## Choosing the biaxial strain in the (0001) plane that gives LuInPd (P-62m) a target volume per atom

The task: find the biaxial strain in the (0001) plane at which LuInPd (P-62m) has a volume per atom of 20.431 Å³, give or take 0.020 Å³. Each trial is a PBEsol calculation run in the unnamed plane-wave code. The available settings are limited to -2, -1, 0, +1 and +2 %.

We start at 0 %. The result is 20.294 Å³. The current value is too low, and stretching a crystal usually gives it more volume. Both together point to +1 % as the next setting. Running it gives 20.442 Å³.

That meets the target: at +1 %, the value is 20.442 Å³, which is close enough to 20.431 Å³. The search took two runs. For the record, interpolation between the runs puts exactly 20.431 Å³ at roughly +0.93 %.